The aim is to find the biaxial strain in the (001) plane giving Si2SnC3 (I-4m2) a band gap of 0.82 eV, accurate to 0.02 eV. Each run is a PBEsol calculation in ABINIT. Only the settings -2.4, -1.2, 0, +1.2 and +2.4 % are available for runs.

The first run, at 0 %, gives 1.04 eV. This is above the target. With only one point, the direction is not yet clear, so we try +1.2 % next, which gives 1.16 eV.

The linear estimate based on the last two results is about -2.2 %, so the next run is at -2.4 %, the nearest available setting. It gives 0.81 eV. The result lies within the tolerance, which ends the search after three runs.